# Finding the pressure that gives BaClF (P4/nmm) a chosen longitudinal speed of sound

We want the longitudinal speed of sound of BaClF (P4/nmm) at 4.06 km/s, within 0.03 km/s. Calculations with PET-OMAD-S in UPET 0.3.1 tell us which pressure achieves this. We restrict the search to 0, 1.5, 3 and 6 GPa, since these are the only settings at which a run is possible.

A first calculation at 6 GPa gives 4.54 km/s. Our first choice is the setting at one end of the range, and the result is too high. Only one side is left to search. We continue with 3 GPa, which gives 4.25 km/s. If we draw a straight line through the last two results, it hits the target near 1.0 GPa. At 1.5 GPa, the nearest setting, we obtain 4.07 km/s. This hits the target. The answer is 1.5 GPa, with 4.07 km/s.